Selecting from crystals of three elements by band gap

Of 13 crystals of three elements, which reaches a band gap of 5.699 eV (tolerance 0.200 eV)? Each candidate is calculated in turn with PBE0@PBE in GPAW 26.7.0. Structures: relaxed with r2SCAN before these calculations.

The table gives the known mean atomic mass of each candidate.

| candidate | structure | mean atomic mass (u) |
|---|---|---|
| Ge3SnO8 | C2/m | 38.72 |
| MgHgTe2 | R3m | 120.02 |
| AlInP2 | P-4m2 | 50.94 |
| B2PN | P-4m2 | 16.65 |
| Pb3Te2Se | P-3m1 | 159.30 |
| LaAlO3 | I4/mcm | 42.78 |
| Al3SbAs2 | P3m1 | 58.76 |
| MgZn3O4 | Amm2 | 35.56 |
| BaZrO3 | cubic perovskite | 55.31 |
| Al2In3Sb5 | Imm2 | 100.72 |
| AgReO4 | I4_1/a | 59.68 |
| K4ZnP2 | R-3m | 40.53 |
| CsTlCl3 | Fm-3m | 88.73 |

For crystals of three elements, mean atomic mass and band gap have mostly moved in opposite directions in earlier results: a higher mean atomic mass, a smaller band gap. Candidates are picked accordingly.

Run 1: Pb3Te2Se. Result 1.533 eV. Since the value is below the target, BaZrO3 follows, with its lower mean atomic mass of 55.31 u. It gives 5.715 eV. The target was 5.699 eV, and this crystal meets it. Search stopped after two runs.